## Finding the thickness of a film with (11-20) faces that sets the density of states near the Fermi level of Nb2WCN2 (P3m1)

This search looks for the thickness of a film with (11-20) faces at which Nb2WCN2 (P3m1) has a density of states near the Fermi level of 0.51 states/eV per atom, within 0.01 states/eV per atom. Each run uses PBE in CP2K. Runs are available only at 4.4, 5.9, 7.4 and 8.8 Å.

Run one is at 4.4 Å and gives 0.73 states/eV per atom. The starting setting was the most extreme one available. Its value exceeded the target. Settings on the far side do not exist, so the search moved the other way. With 5.9 Å, the value is 0.62 states/eV per atom.

The result is closer but not yet there. A run further on, at 7.4 Å, gives 0.55 states/eV per atom. The value moved toward the target but fell short. So the next run goes further, to 8.8 Å. It gives 0.51 states/eV per atom. This value lies close enough to the target of 0.51 states/eV per atom. The search is complete.

Below is a table of all runs from this description, listed in order of execution.

```
thickness (Å),DOS within 0.2 eV of the Fermi level (states/eV per atom)
4.4,0.73
5.9,0.62
7.4,0.55
8.8,0.51
```